For 12 crystals of space group P-3m1 that contain cobalt, the volume per atom is not yet known. The crystal that reaches 11.1 Å³, within 0.4 Å³, is located by calculating the candidates successively with PBEsol in GPAW 26.7.0.

The mean atomic mass is already known for each candidate and is listed below:

```
candidate,mean atomic mass (u)
CoNi2O3,37
CoNiS2,45
Co2RuSi6,43
CoCuSn2,90
CoAgSn2,101
MnFe3Co2,57
Fe3Co2Pt,80
CoAuSn2,123
CoRu2,87
CoNiTe4,105
Mn2CoO3,36
Al3CoNi2,43
```

Within crystals of space group P-3m1 that contain cobalt, earlier calculations show that a larger volume per atom mostly accompanies a higher mean atomic mass. Candidates are chosen with this in mind.

For CoAuSn2, the first candidate, the calculation yields 18.9 Å³. Being too high, this result points to a crystal with a lower mean atomic mass. The choice falls on MnFe3Co2 (57 u), which yields 11.0 Å³. This value agrees with the target of 11.1 Å³ within the tolerance, so this crystal is the one sought.